## The biaxial strain in the (100) plane at which MnFe2Pt (Pmm2) reaches the density of states near the Fermi level I was after

My question here is simple: what biaxial strain in the (100) plane brings the density of states near the Fermi level of MnFe2Pt (Pmm2) to 0.630 states/eV per atom, give or take 0.005 states/eV per atom? To find out, I ran r2SCAN calculations in the unnamed plane-wave code. The structures themselves come from an earlier relaxation with PBE. Only the following settings could be computed: 0, +1, +2 and +3 %.

The first calculation, at +1 %, comes out at 0.621 states/eV per atom.

The value is below the target. With only one point I cannot yet tell the direction, so my second run is at +3 %, giving 0.510 states/eV per atom.

Wrong direction. On the other side, at 0 %, the result is 0.633 states/eV per atom.

That result lies within the tolerance, so three runs were all it took.